The aim here is to find the biaxial strain in its plane for which Sb2Se3 (single layer) has a film height of 5.92 Å, to within 0.02 Å. Calculations were carried out with VASP at the PBEsol level. Runs are available at 0, +1, +2 and +4 % and at no other settings.

We began at 0 %, which yields 6.02 Å.
Since the first run was made at an extreme setting and the value obtained was too high, the remaining settings all lie on one side. Of these, +2 % is the next, and it gives 5.81 Å.
The last two values, joined by a straight line, point to about +1.0 %. Since +1 % is the closest available setting, it was used next and gives 5.91 Å.
This meets the target within the tolerance, and the search is therefore complete.